Search over strain along [11-20] under uniaxial stress for a target volume per atom of Ca2PI (R-3m)

To find the strain along [11-20] under uniaxial stress giving Ca2PI (R-3m) a volume per atom of 30.42 Å³ (tolerance 0.02 Å³), a series of CHGNet 0.3.0 calculations was run in the chgnet package. Only the settings -1.2, 0, +1.2 and +2.4 % can be run.

A first calculation at 0 % yields 30.17 Å³.

Stretching a crystal usually gives it more volume, and the value so far is too low. The next run accordingly uses +2.4 % and yields 30.41 Å³. The result is within the tolerance, so no further runs are needed. Total: two runs.